WC calculations in SIESTA 5.4.2 are used to find the biaxial strain in the (001) plane at which BaS2 (C2/c) has a band gap of 1.35 eV, to within 0.01 eV. Runs are limited to 0, +1, +2 and +3 %.

Starting at +1 %, the result is 1.29 eV.

Below target. To find the direction, a second run at +2 %: 1.35 eV. That lies close enough to the target of 1.35 eV, and the search stops here after two runs.